Candidates for a given volume per atom among crystals that contain tungsten

It is to be found which of 11 crystals that contain tungsten reaches a volume per atom of 11.284 Å³ to within 0.300 Å³. For this, PET-OMat-S calculations in UPET are run on one candidate at a time. Known values of the mean atomic mass are available for every candidate, as listed here.

| candidate | structure | mean atomic mass (u) |
|---|---|---|
| W2SiGeO8 | Cmm2 | 49.70 |
| Cr3WO8 | Pm | 38.98 |
| W3MoSi8 | P2/m | 72.68 |
| Al2W3 | C2/m | 121.10 |
| Ta3WMo2 | Amm2 | 153.10 |
| Ti3WO8 | Immm | 37.95 |
| VWO5 | I4mm | 44.97 |
| Co7W | Fm-3m | 74.55 |
| WPb2 | P6_222 | 199.41 |
| CrWO6 | P4/mmm | 41.48 |
| Ta2WSi3 | Cmcm | 105.00 |

The selection is guided by a trend seen in earlier results for crystals that contain tungsten: where the mean atomic mass is higher, the volume per atom is mostly larger as well.

A first calculation was made for Ta2WSi3, giving 16.319 Å³.

The last result lies above the target, which points to a crystal with a lower mean atomic mass. Cr3WO8, at 38.98 u, produces 11.796 Å³.

Since the result was too high, Ti3WO8 was chosen next for its lower mean atomic mass of 37.95 u. A value of 11.116 Å³ was obtained.

The result matches the target, 11.284 Å³, and this crystal is accepted. The search is completed after three runs.